## Target band gap of ZrHfO4 (P-4m2): scan over biaxial strain in the (001) plane

We searched for the biaxial strain in the (001) plane that brought the band gap of ZrHfO4 (P-4m2) to 4.305 eV, within 0.020 eV, using PBEsol calculations in VASP 6.6.1. The available settings were -2, -1, 0, +1 and +2 %, and no runs were made at other values.

Starting at 0 %, the calculation returned 4.223 eV.

The value was below the target. Since a single run gave no direction, we tried −2 % next, which gave 4.311 eV.

With this result inside the tolerance, the search was complete after two runs.